For SrPb3 (Cu3Au type), the aim is to locate the share of Pb replaced by Sn at which the formation energy equals −0.360 eV/atom within 0.002 eV/atom. The runs below were done with PBE in VASP 6.6.1. Calculations for this entry are available only at 0, 33.3, 66.7 and 100 %.

The search begins at 66.7 %, where the result is −0.371 eV/atom.

This is too low, and since a single run does not show which way to go, a second one is made at 100 %, giving −0.387 eV/atom.

A linear estimate from the last two results puts the target near 44 %, so the next run is at 33.3 %, the closest setting available, and gives −0.361 eV/atom.

The result lies within the allowed deviation from the target, so the search ends after three runs.